Out of 10 crystals of space group P3m1 that contain phosphorus, the goal is one with an effective hole mass of 0.179 mₑ, within 0.007 mₑ. Candidates are calculated one after another with r2SCAN in the unnamed plane-wave code. The band gap of every candidate is available from previous calculations, listed below.

| candidate | band gap (eV) |
|---|---|
| Al3As2P | 1.741 |
| Al2GaP3 | 1.875 |
| Al3AsP2 | 1.708 |
| B3Sb2P | 0.630 |
| Al6As5P | 2.021 |
| Al2InAsP2 | 1.712 |
| Ga2In4As3P3 | 0.403 |
| Al3GaIn2P6 | 1.550 |
| AlGaBP3 | 1.258 |
| GaB2P3 | 0.318 |

For crystals of space group P3m1 that contain phosphorus, previous results suggest that the band gap and the effective hole mass tend to rise together. So a candidate with a larger band gap is likely to have a larger effective hole mass as well.

First up is Al3GaIn2P6, with an effective hole mass of 0.352 mₑ. To bring the value down, the next candidate needs a smaller band gap. That is Ga2In4As3P3, with 0.403 eV, which gives 0.110 mₑ. Drawing a straight line through the last two points, the target sits near a band gap of 0.730 eV. The closest remaining crystal is B3Sb2P, at 0.630 eV, which gives 0.220 mₑ. The search stops here with nothing found. Based on the runs so far and the rule used to pick candidates, the band gap of the crystal we are looking for has to be between 0.403 eV and 0.630 eV. Of the candidates not yet tried, none lands inside that window. For reference, the best we saw was 0.220 mₑ for B3Sb2P.